Dependence of the mean nearest-neighbour distance of Na2MnCl4 (Pbam) on the strain along [001] under uniaxial stress

This section determines the strain along [001] under uniaxial stress that brings the mean nearest-neighbour distance of Na2MnCl4 (Pbam) to 2.6225 Å, to within 0.0005 Å, using PBE as implemented in VASP. Calculations are available only at the settings -3, -1.5, 0, +1.5 and +3 %.

A first calculation at −3 % gives a value of 2.6169 Å. It is established that stretching a crystal usually moves its atoms apart. Since the value so far is too low, the search moved to −1.5 %, where the calculation gave 2.6190 Å. The last two results, joined by a straight line, point to about +1.0 %. Since the nearest available setting is +1.5 %, the next run is made there. It gives 2.6235 Å. The target is bracketed by the runs at −1.5 % and +1.5 %. A calculation at 0 %, in between, gives 2.6212 Å. Although the target of 2.6225 Å lies between the results for 0 % and +1.5 %, which are adjacent settings, neither result is within the tolerance. Of the two, +1.5 % comes closest, giving 2.6235 Å. Interpolating linearly between them, the target would be reached at about +0.8 %.